The question addressed is at which pressure the lattice parameter a of V2O5 (I4/mmm) reaches 4.980 Å, within 0.002 Å. This is answered by PBE calculations in VASP 6.6.1. Only the settings 0, 2.5, 5 and 10 GPa are available for the runs.

A first run was made at 10 GPa, giving 4.938 Å. Because pressure usually shortens the lattice parameters, a value that is too low indicates on which side the next setting should lie. The run is therefore made with 5 GPa. It gives 4.954 Å. Since the last step moved in the right direction but fell short, a run further on, at 2.5 GPa, was made and gave 4.965 Å. The linear estimate based on the last two runs is about -0.9 GPa. Since 0 GPa is the nearest available setting, it was chosen, giving 4.980 Å. The result lies within the tolerance of the target, and no further runs are made. In total, four runs were required.